**Search for the pressure that gives TaWMo2Si4Ge4 (Imm2) a target lattice parameter a**

The question is at which pressure the lattice parameter a of TaWMo2Si4Ge4 (Imm2) reaches 4.54 Å, within 0.01 Å. Calculations with PBE in VASP 6.6.1 answer it. No runs can be made at settings other than 0, 5, 10 and 20 GPa.

The search starts at 0 GPa. The result is 4.67 Å. The current value is too high. It is known that pressure usually shortens the lattice parameters. The next setting is chosen on that basis. The run uses 5 GPa. It gives 4.62 Å. A straight line through the last two runs reaches the target at about 13.0 GPa. The nearest available setting is 10 GPa. It gives 4.58 Å. The result moved toward the target but did not reach it. So the search continues to 20 GPa. It gives 4.52 Å. Between 10 GPa and 20 GPa there is no further setting. Their results enclose the target of 4.54 Å. Each result is outside the tolerance. The nearest is 20 GPa. It gives 4.52 Å. The target would be reached at about 16.7 GPa on a straight line.

Below, the runs are listed in the order in which they were carried out.

```
pressure (GPa)  a (Å)
0                4.67
5                4.62
10               4.58
20               4.52
```